Among 14 crystals of three elements, we look for one whose minimum direct gap comes to 1.06 eV, allowing 0.20 eV. The minimum direct gap is obtained with PW91 in GPAW 26.7.0, candidate by candidate. Geometries were taken from an earlier relaxation with PBE.

As a guide, the known mean atomic mass of each candidate is collected in the table that follows.

```
candidate         mean atomic mass (u)
KAsF6 (R-3)                         29
Cd5Te3Se2 (Cm)                     110
GaTlSe2 (I222)                     108
Rb2PtC2 (P-3m1)                     78
TiSnO3 (R-3)                        43
ZnGeN2 (Pna2_1)                     42
Ti3GeO8 (Cmmm)                      29
ZrSi2O6 (C222)                      27
LaFeO3 (R-3c)                       49
Ba2HfS4 (I4/mmm)                    83
SnPbB12 (P4/mmm)                    33
MgZnSe2 (P3m1)                      62
InAlSb2 (R3m)                       96
SnCO4 (Cc)                          32
```

In the search that follows, one guide is the trend seen earlier for crystals of three elements: where the mean atomic mass is higher, the minimum direct gap is mostly smaller.

We begin with Cd5Te3Se2, which gives 0.36 eV. With the last value too low, InAlSb2 is taken next, as its mean atomic mass (96 u) is lower. The calculation yields 0.15 eV. With InAlSb2, the result departs from the target rather than approaching it. This shows that the mean atomic mass is not all that matters, and the search continues. With the last value too low, Ba2HfS4 is taken next, as its mean atomic mass (83 u) is lower. The calculation yields 1.01 eV. That matches the target of 1.06 eV within the tolerance, so this is the crystal that was looked for.